The aim is to find the biaxial strain in the (0001) plane that brings the mean nearest-neighbour distance of Cd2PI (R3m) to 2.5919 Å within 0.0007 Å, using PBE+D3(BJ) calculations performed in VASP. The available runs are restricted to the settings -1.5, -1, -0.5 and 0 %.

The initial run is made at 0 % and gives 2.6048 Å. As the current value is too high and stretching a crystal usually moves its atoms apart, the search moves to -1 %. The result there is 2.5960 Å. The last two results, joined by a straight line, reach the target at roughly -1.47 %. At -1.5 %, the nearest available setting, the result is 2.5915 Å. The result agrees with the target of 2.5919 Å within the tolerance, so no further run is needed.